At which biaxial strain in the (010) plane does the in-plane stress of MnFe5 (P2/m) reach 2.94 GPa, within 0.30 GPa? We answer this with PET-OMat-S calculations in UPET. The calculations cover only the settings -1, -0.5, +0.5 and +1 %.

The first run, at +0.5 %, gives 1.51 GPa. So far the value is too low. Given that more stretching needs more tensile stress, the search turns to +1 %, where the calculation yields 2.91 GPa. This lies within the tolerance, and the search ends after two runs.